Using PBE in FLEUR, we look for the biaxial strain in the (10-10) plane at which ScFe2 (P6_3/mmc) has a net spin moment per atom of 0.724 μB, give or take 0.005 μB. Before these calculations, all structures were relaxed with PBEsol. The workflow supports runs at -3, -2, -1 and 0 % and at no other settings.

The first run, at 0 %, gives 0.814 μB. A first run at the outermost setting gave a value that was too high. The only way to go from there is toward the other end, so we tried −2 % next and got 0.752 μB. The linear estimate from the last two runs is about −2.9 %. The nearest setting we can use is −3 %, and it gives 0.722 μB. With that, the result is within the tolerance and the search is done.